Calculations with PBEsol in VASP locate the pressure at which the volume per atom of Sb2S (Cmce) comes to 22.258 Å³, accepting a deviation of 0.100 Å³. We compute this quantity only at 0, 2, 4 and 6 GPa.

We start at 0 GPa and obtain 24.647 Å³. Because pressure lowers the volume per atom and the present value is too high, we choose 4 GPa as the next setting. It gives 22.872 Å³.

A straight line through the last two runs reaches the target at about 5.4 GPa. The nearest available setting, 6 GPa, gives 22.216 Å³. With this value inside the tolerance around the target of 22.258 Å³, the search concludes.

For reference, the table below gives each run in chronological order.

| pressure (GPa) | volume per atom (Å³) |
|---|---|
| 0 | 24.647 |
| 4 | 22.872 |
| 6 | 22.216 |